## Search over biaxial strain in the (010) plane for a wanted band gap of BN (Fmm2)

For BN (Fmm2), the biaxial strain in the (010) plane was sought at which the band gap equals 3.40 eV, within 0.01 eV. The answer was obtained from rev-vdW-DF2 calculations in Quantum ESPRESSO. No runs can be made at settings other than -1, -0.5, 0, +0.5 and +1 %.

A first run was made at 0 % and gave 3.38 eV. Too low a value was obtained, and one run does not show which way to go. A second run at +1 % gave 3.32 eV. A straight line through the last two results gives about -0.33 % for the target. The nearest available setting is -0.5 %, which gave 3.40 eV. The tolerance is met by this value, so the search was concluded.